At which strain along [001] under uniaxial stress does the transverse strain of Si5Ge3Sn2 (Cm) reach -0.20 %, within 0.05 %? Calculations with SevenNet-0 in SevenNet are used to find it. Runs are possible at -1.5, -0.75, +0.75 and +1.5 % only.

The search begins at -1.5 %, which gives 0.48 %. A crystal that is stretched in one direction usually shrinks across it. With the value too high, +0.75 % is the next setting, and it yields -0.23 %.

This is within the tolerance, and the search ends after two runs. By interpolation, the setting for exactly -0.20 % is about +0.655 %.